In-plane stress of ZrTiSi4 (C2/m) as a function of biaxial strain in the (010) plane

This section determines the biaxial strain in the (010) plane at which the in-plane stress of ZrTiSi4 (C2/m) reaches -1.120 GPa, within 0.300 GPa, using r2SCAN calculations in VASP. Calculations are available only at the settings -1, -0.5, +0.5 and +1 %.

Starting at +1 %, the calculation returns 2.468 GPa. It is known that more stretching needs more tensile stress. As the result so far is too high, the search moves to -0.5 %, where the value is -1.268 GPa. With the result inside the tolerance, the search is complete after two runs.